Which of the crystals of space group R-3 has the wanted longitudinal speed of sound?

Which of 11 crystals of space group R-3 has a longitudinal speed of sound of 3.83 km/s, within 0.10 km/s? We calculate the longitudinal speed of sound for one candidate at a time with r2SCAN in the unnamed plane-wave code.

We already know the mean atomic mass of each candidate, collected in the table below.

| candidate | mean atomic mass (u) |
|---|---|
| MnCoF6 | 28.5 |
| Lu3AlO6 | 64.8 |
| CoPtCl6 | 58.3 |
| NaNbO3 | 32.8 |
| CoPtBr6 | 91.7 |
| Lu3GaO6 | 69.1 |
| GaInO3 | 46.5 |
| Li2NbSbO6 | 32.5 |
| HfNiO3 | 57.0 |
| Pd3PtSe8 | 95.5 |
| CoPtF6 | 46.0 |

The choice is guided by earlier results for crystals of space group R-3: those whose mean atomic mass is higher mostly have a longitudinal speed of sound that is lower.

We begin with NaNbO3, whose longitudinal speed of sound comes out as 5.84 km/s. With the result above the target, we try Lu3AlO6, whose mean atomic mass of 64.8 u is higher. Its result is 5.72 km/s. Too high, so a higher mean atomic mass is called for. The next choice is Pd3PtSe8, at 95.5 u, and it yields 3.83 km/s. This crystal fits the target of 3.83 km/s, which ends the search.